Using UPET at the PET-OMAD-S level, we search for the biaxial strain in the (001) plane at which Ga2O3 (C2/m) attains a density of 6.008 g/cm³, to within 0.020 g/cm³. No settings other than -1.5, 0, +1.5 and +3 % were included in the calculations.

A first run is performed at 0 % and gives 5.887 g/cm³.

The result to date is too low. It is established that stretching a crystal usually lowers its density, so the search continues with -1.5 %, for which a value of 6.005 g/cm³ is obtained.

As this matches 6.008 g/cm³ within the tolerance, the procedure is complete after two runs.